Calculations with r2SCAN+D4 in VASP 6.6.1 were used to find the biaxial strain in the (0001) plane that brought the band gap of La2Te2S (R-3m) to 1.103 eV, within 0.020 eV. Settings available for the runs: -3, -1.5, 0, +1.5 and +3 %. Nothing in between could be run.

First run at +3 %: 1.526 eV. The first run had used a setting at one end of the range, and its result was too high. Only settings on one side were left, so 0 % came next. It gave 1.374 eV. The change went toward the target but did not reach it. A run further on, at −1.5 %, gave 1.278 eV. A linear estimate placed the target at about −4.2 %. The run was made at −3 % instead, as the nearest possible setting, and gave 1.098 eV. This result was close enough to the target of 1.103 eV, within the tolerance, and the search was finished.